The task for Ba3ZrTi2O9 (P4mm) is to find the biaxial strain in the (001) plane that brings its minimum direct gap to 1.89 eV, within 0.01 eV, using PBEsol calculations in VASP 6.6.1. Of all possible settings, only 0, +0.75, +1.5 and +2.25 % can be used in a run.

The search starts at +2.25 %, which gives 1.86 eV. Since the opening run already used the extreme setting and fell short, the search can only move one way from here. Running +0.75 % next: 1.92 eV. From the last two runs, a linear estimate gives roughly +1.50 %. The closest setting that can be run is +1.5 %, and it yields 1.89 eV. This meets the tolerance. Search finished.